At which thickness of a film with (111) faces does TiH2 (fluorite) reach a density of states near the Fermi level of 0.76 states/eV per atom, within 0.01 states/eV per atom? I worked this out with PBE calculations in Quantum ESPRESSO. For the setting itself, the options are limited to 7.7, 12.8, 17.9 and 23 Å.

I started at 17.9 Å, which gave 0.68 states/eV per atom.

It came out too low. To find out which way to go, I ran 7.7 Å as well and got 0.76 states/eV per atom.

That was close enough, so the search ended after two runs.